The band gap was to come to 4.29 eV, within 0.20 eV, for one of 13 crystals that contain germanium. The candidates were calculated singly with r2SCAN in GPAW 26.7.0. The structures used here came from an earlier relaxation with LDA.

Each candidate's mean atomic mass, known beforehand, is given in the table below.

```
candidate,mean atomic mass (u)
GeSn (zinc blende),95.7
ZrCo6Si2Ge4 (P-6m2),60.9
Al4Ge (R-3m),36.1
BeGeAs2 (R3m),57.9
SiGe2 (Pmn2_1),57.8
Ga4Ge (R-3m),70.3
HfGeO4 (I-4m2),52.5
SiGeO4 (F-43m),27.5
Ni4SiGe3 (Pm),60.1
GeSn (wurtzite),95.7
MgGeO3 (R-3),29.0
GeO2 (P3_221),34.9
TiSiGe (C2/c),49.5
```

Among crystals that contain germanium, earlier results had shown that the band gap was mostly smaller where the mean atomic mass was higher. The candidates were picked with this in mind.

The calculation for Ni4SiGe3, taken first, gave 0.00 eV.

Too low, so the search moved to a lower mean atomic mass, choosing SiGeO4 at 27.5 u. It gave 5.22 eV.

A linear estimate from the last two results pointed to a mean atomic mass of about 33.3 u. The nearest remaining candidate was GeO2 (34.9 u), which gave 4.27 eV.

This was the crystal that was sought, and the search stopped after three runs.